**Finding the thickness of a film with (0001) faces that gives TaMo4 (R-3m) a target surface energy**

At which thickness of a film with (0001) faces does the surface energy of TaMo4 (R-3m) come to 3.211 J/m², within 0.005 J/m²? We answer this with PBEsol calculations in VASP 6.6.1. Runs are available at 4.6, 9.1, 13.7 and 18.2 Å and at no other setting.

A first calculation at 4.6 Å gives 3.156 J/m².
Because the first run sits at an extreme setting and falls short of the target, every remaining candidate lies on one side of it. The next run uses 9.1 Å and yields 3.212 J/m².
This is within the tolerance, so the search ends.